### Solution: a crystal among crystals that contain potassium with a set mean nearest-neighbour distance

We search 10 crystals that contain potassium for a mean nearest-neighbour distance of 2.56 Å, allowing 0.05 Å. The candidates are calculated one after another with PET-OMat-S, using UPET.

For all candidates, the mean atomic mass is known in advance:

| candidate | structure | mean atomic mass (u) |
|---|---|---|
| KLaCl4 | R-3m | 53.3 |
| KSnF3 | cubic perovskite | 43.0 |
| KHf2BiO6 | Pmm2 | 70.1 |
| K3ScF6 | Fm-3m | 27.6 |
| K5Cd2As3 | I4/mmm | 64.5 |
| KSnAsCl2 | P-6m2 | 60.7 |
| KCaI3 | P4/mbm | 92.0 |
| KEuAu2As2 | P-3m1 | 122.5 |
| K2FeAgH6 | P4/mmm | 24.8 |
| K2La2SiC3O12 | Pm | 30.6 |

The choice is guided by earlier results for crystals that contain potassium, in which a higher mean atomic mass mostly comes with a larger mean nearest-neighbour distance.

We begin with KEuAu2As2. Its mean nearest-neighbour distance comes out as 2.85 Å. Since the value is too high, we choose KCaI3, whose mean atomic mass is lower, at 92.0 u. Its result is 3.25 Å. With KCaI3, the value moved away from the target instead of towards it. This shows that the mean atomic mass does not settle the matter alone, and the search continues. Since the value is too high, we choose KLaCl4, whose mean atomic mass is lower, at 53.3 u. Its result is 2.93 Å. The result is above the target. We therefore turn to a crystal with a lower mean atomic mass, namely K2La2SiC3O12 (30.6 u), and obtain 1.61 Å. A straight line through the last two results puts the target at a mean atomic mass of about 46.9 u. Among the remaining candidates, KSnF3 comes nearest, with 43.0 u, and gives 2.56 Å. This is the crystal we were looking for, so the search ends here.